**Target bulk modulus of AlN (wurtzite): search over the share of Al replaced by Ga**

At which share of Al replaced by Ga does AlN (wurtzite) reach a bulk modulus of 196.12 GPa, within 0.70 GPa? This is answered with PBEsol calculations in VASP 6.6.1. Only the settings 0, 25, 50, 75 and 100 % are available for calculation.

Starting at 0 %, the result is 202.18 GPa.
At the starting setting, which lies at one end of the range, the value came out too high. All remaining candidates lie on one side of this setting. Of these, 25 % was run next. Its result is 199.17 GPa.
A linear estimate gives about 50 %. The nearest setting that can be used is 50 %. It gives 195.92 GPa.
This result matches the target of 196.12 GPa within the tolerance. The search ends here, after three runs.